## Screening crystals of two elements for a crystal with a given minimum direct gap

The question here is which of 10 crystals of two elements has a minimum direct gap of 1.19 eV, within 0.20 eV. The minimum direct gap is calculated with HSEsol in VASP, one candidate at a time. All structures were first relaxed with PBEsol and then used as they were.

We already know the mean atomic mass of every candidate, as the table below shows.

| candidate | structure | mean atomic mass (u) |
|---|---|---|
| BN | zinc blende | 12.4 |
| Si9Ge | I-4m2 | 32.5 |
| TiO2 | rutile | 26.6 |
| CdSe2 | Pa-3 | 90.1 |
| Si9Sn | I-4m2 | 37.1 |
| AlP | wurtzite | 29.0 |
| SnO2 | P6_222 | 50.2 |
| Mg3As2 | P-3m1 | 44.6 |
| TiO2 | P3_221 | 26.6 |
| SiGe | Pm | 50.4 |

In earlier results for crystals of two elements, the mean atomic mass and the minimum direct gap mostly move in opposite directions, those with a higher mean atomic mass having a smaller minimum direct gap. We follow this trend in choosing. The first candidate is Si9Sn, and its minimum direct gap comes out as 0.78 eV. The value lies below the target, so the next candidate should have a lower mean atomic mass. We choose Si9Ge (32.5 u) and obtain 1.04 eV. This crystal is the one we were looking for, found after two runs.